rev-vdW-DF2 calculations in VASP 6.6.1 are used to find the biaxial strain in the (0001) plane that gives Ge2As2Te5 (P-3m1) a density of 6.18 g/cm³. A result within 0.02 g/cm³ counts as a match. Runs are available only at 0, +1.5, +3 and +4.5 %.

The first calculation is done at +1.5 %. It gives 6.15 g/cm³. The value so far is too low. It is known that stretching a crystal usually lowers its density. The next setting is therefore 0 %. It gives 6.23 g/cm³. The results for 0 % and +1.5 % lie on either side of 6.18 g/cm³. These two settings are neighbours, so nothing lies between them. Neither is close enough. +1.5 % comes closest, with 6.15 g/cm³. Interpolating in a straight line gives about +0.9 %.